**A crystal with a target density of states near the Fermi level among crystals that contain lanthanum**

Which of 9 crystals that contain lanthanum has a density of states near the Fermi level of 0.28 states/eV per atom, within 0.02 states/eV per atom? I worked through them one at a time with LDA calculations in CP2K. The structures were relaxed beforehand with PBEsol, not with the method used for these values. These are the candidates and their mean atomic mass, which I already had.

```
candidate,structure,mean atomic mass (u)
CsLaTi2Te6,P-6m2,113.32
CsLaTi2Se6,P-6m2,84.14
LaCo2P2,I4/mmm,63.74
La2MnCrS6,Fm-3m,57.71
La2MnAlO6,C2/m,45.57
La2CuP2Se,P-6m2,80.38
LaAg3Si2,P6/mmm,86.45
CsLaTi2S6,P-6m2,55.99
LaCuO3,R-3c,50.09
```

In earlier results for crystals that contain lanthanum, the ones with a higher mean atomic mass mostly had a higher density of states near the Fermi level, which is what I used here.

1. The first run, on La2CuP2Se, gives 0.81 states/eV per atom.
2. This is too high, so a crystal with a lower mean atomic mass is next: LaCuO3, with 50.09 u. It gives 0.27 states/eV per atom.

So this is the crystal I was looking for.